The aim is a mean nearest-neighbour distance of 3.0332 Å for CaIn2 (P6_3/mmc), within 0.0010 Å, by changing the biaxial strain in the (11-20) plane. Each setting was calculated with PBEsol, using VASP. Since the calculations can only be done at 0, +1.5, +3 and +4.5 %, the question really comes down to which of these settings gets closest.

I started at 0 %, which gives 3.0080 Å.

The current result is too low, and stretching a crystal usually moves its atoms apart. Putting those two together, the next setting to try was +1.5 %. It gave 3.0149 Å.

Drawing a straight line through the last two results puts the target at roughly +5.5 %. The closest setting I could use is +4.5 %, and it gives 3.0325 Å.

Since this is within the tolerance, the search is finished, with three runs in total.